### Targeting a given electron affinity within films with (11-20) faces that contain oxygen

Among 11 films with (11-20) faces that contain oxygen, we seek one whose electron affinity is 3.926 eV within 0.200 eV, calculating candidates one by one with PBE in SIESTA 5.4.2. Earlier calculations provide the mean nearest-neighbour distance of all candidates, as summarized below.

| candidate | crystal structure | film | mean nearest-neighbour distance (Å) |
|---|---|---|---|
| LaInCu2O4(11-20) | – | 8 Å, In at the surface | 1.94 |
| Cs2O(11-20) | – | 8 Å, Cs at the surface | 2.65 |
| Tl2CO(11-20) | P3m1 | 3.8 Å | 2.23 |
| YScO3(11-20) | P3m1 | 3.5 Å | 2.02 |
| LiTaO3(11-20) | R3c | 7.7 Å | 1.92 |
| BaSr2CaO4(11-20) | – | 8 Å, Ca at the surface | 2.37 |
| ZnO(11-20) | wurtzite | 9.9 Å | 1.95 |
| CsKO(11-20) | – | 8 Å, K at the surface | 2.51 |
| LaCuO2(11-20) | R-3m | 3.8 Å | 1.92 |
| LaAlCu2O4(11-20) | – | 8 Å, Al at the surface | 1.94 |
| CsRbO(11-20) | – | 8 Å, Rb at the surface | 2.59 |

Among films with (11-20) faces that contain oxygen, a larger mean nearest-neighbour distance mostly goes with a smaller electron affinity, according to earlier results. The search uses this trend to pick the next candidate.

The search opens with LaAlCu2O4(11-20), at 3.297 eV. With the result below the target, the search moves to a smaller mean nearest-neighbour distance and takes LiTaO3(11-20) (1.92 Å), which gives 3.851 eV. This is the crystal sought, and the search ends.